The search concerns LiTa2AgO6 (Cmmm) and asks which pressure brings its lattice parameter a to 7.76 Å, within 0.01 Å. The answer is obtained from CHGNet 0.3.0 calculations in the chgnet package. Calculations are available only at 0, 2, 4 and 6 GPa.

The search begins at 0 GPa, where the result is 7.80 Å. The value obtained so far is too high. Since pressure usually shortens the lattice parameters, the next setting is 4 GPa, which gives 7.72 Å.

A straight line through the two most recent results suggests the target near 2.0 GPa. The closest available setting is at 2 GPa, and there the value is 7.76 Å. The result meets the target of 7.76 Å within the tolerance, so the search stops after three runs.